### Finding the biaxial strain in the (0001) plane that gives PtRu4 (P-3m1) a wanted density

At which biaxial strain in the (0001) plane does the density of PtRu4 (P-3m1) reach 14.65 g/cm³, within 0.03 g/cm³? To answer this, calculations with PBE in VASP 6.6.1 are run at several settings. The calculations, however, can only be carried out at -3, -2, -1 and 0 %, and at no other settings.

Starting at -2 %, we obtain 14.43 g/cm³. The result up to this point is too low. It is known that stretching a crystal usually lowers its density, so the setting has to be shifted accordingly, and with -3 % the calculation gives 14.64 g/cm³. This meets the target of 14.65 g/cm³ within the tolerance, and so the search is finished.